Which of 12 crystals of space group P4mm that contain arsenic has a density of states near the Fermi level of 0.58 states/eV per atom, within 0.01 states/eV per atom? The density of states near the Fermi level is calculated for one candidate at a time, with PBE in GPAW.

Earlier calculations provide the volume per atom of all candidates. They are collected in the table below.

| candidate | volume per atom (Å³) |
|---|---|
| Ca2Hg2SbAs | 32.324 |
| Zn2HgAsP | 22.139 |
| Ag4SbAs | 20.401 |
| Zn2CdAsP | 21.384 |
| Na2Re2AsP | 18.877 |
| Au4SbAs | 20.745 |
| Cu4SbAs | 15.678 |
| SrPd2AsP | 19.607 |
| BaPd2AsP | 21.887 |
| Cu2PbAsP | 21.427 |
| LiZnFe2As2 | 14.455 |
| Zn4SbAs | 19.742 |

Earlier results for crystals of space group P4mm that contain arsenic show that those with a larger volume per atom mostly have a lower density of states near the Fermi level. This trend guided the choice of candidates.

The search starts with Zn4SbAs. The result is 0.35 states/eV per atom. The result is too low. The next crystal, LiZnFe2As2, has a smaller volume per atom of 14.455 Å³. It yields 0.58 states/eV per atom. The crystal meets the condition. The search took two runs.